Using MS2 in VASP, I calculate the band gap of 10 crystals of three elements one at a time until one gives 1.37 eV within 0.10 eV. The geometries used here had been relaxed with PBE in advance.

The mean atomic mass of each candidate is already known and is listed below.

```
candidate  structure  mean atomic mass (u)
Bi8Se3S         P3m1                 161.7
MgCdSe2         P3m1                  73.7
ScAlO3          Pnma                  24.0
Hg2As3I         C2/c                 125.5
AlSbO4        P6_3mc                  35.5
GaInBi2       P4/mmm                 150.6
NbCrN2          P3m1                  43.2
LuY3N4         Pm-3m                  62.2
Ba3La2Bi3      P-4m2                 164.6
Si2GeN4       P2_1/m                  26.4
```

In earlier results for crystals of three elements, the band gap mostly falls as the mean atomic mass rises, so a higher mean atomic mass points to a smaller band gap. I picked candidates on that basis. Starting with Bi8Se3S, I obtain a band gap of 0.00 eV. To bring the value up, I pick Hg2As3I, with a lower mean atomic mass (125.5 u), and get 0.80 eV. Too low, so next comes MgCdSe2 with a lower mean atomic mass of 73.7 u, giving 1.31 eV. This crystal meets the target of 1.37 eV, which ends the search.